The question was at which pressure the density of Ba2ZrTiO6 (P4/mmm) reached 6.29 g/cm³, within 0.02 g/cm³. We answered it with rigid-ion Morse calculations in LAMMPS. The answer had to come from runs at 0, 4, 8, 12 and 16 GPa. Those were the only settings allowed.

We started at 0 GPa. The result was 6.15 g/cm³.

The current value was too low. The next step followed from the fact that pressure raises the density. We chose 4 GPa. It gave 6.29 g/cm³.

That fell within the tolerance. No further run was needed.